Share of Al replaced by In as a handle on the mean nearest-neighbour distance of Al2O3 (R-3c)

We look for the share of Al replaced by In that gives Al2O3 (R-3c) a mean nearest-neighbour distance of 1.8903 Å, within 0.0200 Å, using revPBE+D3(BJ) calculations in SIESTA. Keep in mind that calculations are possible at 0, 25, 50, 75 and 100 % only.

At 0 %, the first run gives 1.8555 Å. Since the starting setting was an extreme one and its result came out too low, the search can only move in one direction. Trying 25 % gives 1.8999 Å. The target of 1.8903 Å is now met within the tolerance, and the search is complete.